To find the biaxial strain in the (100) plane at which MgBe3O4 (I-42m) has a volume per atom of 7.875 Å³ within 0.006 Å³, runs at several settings are calculated with r2SCAN in VASP 6.6.1. Calculations are available only at -1.5, -1, -0.5 and 0 %.

Starting at −1.5 %, the result is 7.829 Å³. The value found up to this point is too low. Stretching a crystal usually gives it more volume, so the search moves to −0.5 %, where the result is 7.914 Å³. A linear estimate from the two latest runs gives about −0.96 %. Running at −1 %, the closest available setting, yields 7.872 Å³. Since the value is now within the tolerance, no further runs are needed. The search took three runs in all.

Each of the runs described so far appears in the table below, in the order in which it was carried out.

| strain (%) | volume per atom (Å³) |
|---|---|
| −1.5 | 7.829 |
| −0.5 | 7.914 |
| −1 | 7.872 |